The question is which of 10 crystals that contain lanthanum reaches an effective hole mass of 1.276 mₑ within 0.030 mₑ. Calculations with PBE in CP2K address one candidate at a time. All crystal structures come from a prior relaxation with PBEsol. Earlier calculations give the following values of band gap for the candidates.

| candidate | structure | band gap (eV) |
|---|---|---|
| LaY3Al4O12 | Im-3m | 2.994 |
| La4HfTi3O14 | R-3m | 2.997 |
| LaGa2FeO6 | I-42m | 0.679 |
| LaScAl2O6 | I-42m | 3.070 |
| LaSc3O6 | P3m1 | 3.276 |
| LaYAl2O6 | I-42m | 3.624 |
| LaYGa2O6 | Fm-3m | 2.948 |
| LaScS3 | Pnma | 1.733 |
| LaYScAlO6 | I-4 | 3.496 |
| La2Ti2O7 | Fd-3m | 2.865 |

Among crystals that contain lanthanum, a larger band gap mostly goes with a larger effective hole mass, according to earlier results. The search uses this. Starting with LaSc3O6, the calculation gives 1.427 mₑ. Too high. Next is LaYGa2O6, with the smaller band gap of 2.948 eV, giving 0.789 mₑ. Linear estimate: target at band gap ≈ 3.198 eV. The closest remaining candidate, LaScAl2O6 at 3.070 eV, gives 1.022 mₑ. The search ended without a match. The results so far and the search rule place the wanted band gap between 3.070 eV and 3.276 eV. No untried candidate falls in that range. The closest result was for LaSc3O6, at 1.427 mₑ.